### Cs2PtI3Cl3 (R3m): finding the thickness of a film with (11-20) faces that gives the wanted band gap

For Cs2PtI3Cl3 (R3m), which thickness of a film with (11-20) faces gives a band gap of 1.20 eV? A result within 0.02 eV counts. We find out with PBE in Quantum ESPRESSO 7.5. Pick from 4, 8, 12.1 and 16.1 Å. Those are the only settings we can run.

First run: at 12.1 Å, we get 1.25 eV.

This is above the target. One point alone shows no direction, so we add a run at 4 Å. It gives 1.63 eV.

Wrong direction. We go to the other side, to 16.1 Å, and get 1.21 eV.

The search ends here, after three runs, since this result meets the target within the tolerance.